Calculations with PBEsol, performed in VASP, are used to find the pressure at which ZnReS4 (P2/m) has a lattice parameter c of 5.72 Å, allowing a deviation of 0.01 Å. Calculations are available only at the settings 0, 3, 6, 9 and 12 GPa.

Starting at 9 GPa, the calculation produces 5.65 Å. At this stage the value was too low. It is known that pressure usually shortens the lattice parameters. The search therefore turned to 6 GPa, and the result was 5.69 Å. A linear estimate from the last two results places the target near 3.8 GPa. The closest setting that can be used is 3 GPa, and it yields 5.72 Å. This is close enough to the target of 5.72 Å, and the search stops.